## Looking through crystals that contain strontium for a target value of refractive index

Question: which of 10 crystals that contain strontium has a refractive index of 1.511, within 0.030? The refractive index is calculated for one candidate at a time, with PBEsol in Quantum ESPRESSO. Each candidate already has a calculated band gap. These are:

```
candidate      structure  band gap (eV)
Sr2TaGaO6          Fm-3m            4.0
BaSr3S4            Pm-3m            2.1
SrCaF4            P4/nmm            7.0
Sr2BrN              R-3m            1.9
SrHfO3              P4mm            3.8
NaSrP       half-Heusler            1.6
SrHF        half-Heusler            4.4
Sr2ZrTiO6           I4/m            2.7
BaSr2Ti3O9        P4/mmm            1.8
BaSrTi2O6          Fm-3m            1.8
```

Choice of candidate uses a trend from earlier results: among crystals that contain strontium, those with a larger band gap mostly have a lower refractive index. Starting with NaSrP, the refractive index comes out at 2.471. Since the value is too high, a crystal with a larger band gap is chosen next. This is SrCaF4, with 7.0 eV, and it gives 1.517. This crystal fits the target, and the search ends after two runs.